We sought the pressure at which the density of In3Ag3Sn2 (Pmm2) reaches 8.11 g/cm³, within 0.03 g/cm³, using PBE calculations in VASP. Within this study, runs can be made at 0, 1, 2 and 4 GPa and at no other setting.

Our initial setting of 0 GPa gives 7.83 g/cm³. At this stage the result was too low. It is known that pressure raises the density, so 1 GPa was chosen next, giving 7.98 g/cm³.

A straight line through the last two runs reaches the target at about 1.9 GPa. The nearest available setting, 2 GPa, gives 8.13 g/cm³. This lies within the tolerance, and the search for 8.11 g/cm³ ended after three runs.

In the following table, the runs are collected in the order in which they were carried out.

```
pressure (GPa)  density (g/cm³)
0                          7.83
1                          7.98
2                          8.13
```